Data on AlN (wurtzite): pressure and the resulting Poisson's ratio

The Poisson's ratio of AlN (wurtzite) is to be brought to 0.302, within 0.003, by adjusting the pressure. Each setting is calculated with PBEsol using VASP 6.6.1. Calculations are available only at the following settings: 0, 5, 10, 15 and 20 GPa.

At 0 GPa, the first run yields 0.253. The search proceeds to 10 GPa and obtains 0.286. This follows from the first run, made at the edge of the range, having returned too low a value, which left only one side to explore.

A straight line through the last two runs reaches the target at about 14.8 GPa. The nearest available setting is 15 GPa, which gives 0.300. As this falls within the tolerance, the search is complete.